This search asks which biaxial strain in the (0001) plane gives La2O3 (P6/mmm) a density of 4.65 g/cm³, within 0.01 g/cm³. The calculations are done with MACE-MPA-0 in MACE. Runs can be done at -2, -1, 0, +1 and +2 %, but not at any setting in between or beyond.

We start at 0 % and get 4.73 g/cm³.

The current result is too high. Given that stretching a crystal usually lowers its density, the setting +1 % is the sensible next step, and it yields 4.65 g/cm³. This result is close enough, so no further runs are needed.